Search for the thickness of a film with (010) faces that gives TaNb2N3 (Amm2) the wanted work function

Here the question is at what thickness of a film with (010) faces the work function of TaNb2N3 (Amm2) comes to 4.513 eV within 0.003 eV, and it is answered by rev-vdW-DF2 calculations run in CP2K. All crystal structures were relaxed beforehand with PBE. Runs are restricted to 4.4, 5.9, 7.4 and 8.9 Å.

At 5.9 Å, the initial value is 4.458 eV. With the result too low and no direction yet known, a second calculation at 7.4 Å gives 4.506 eV. Moving in the same direction but further, to 8.9 Å, yields 4.514 eV. Since this is within the tolerance, no further runs are needed, and the search is complete after three runs.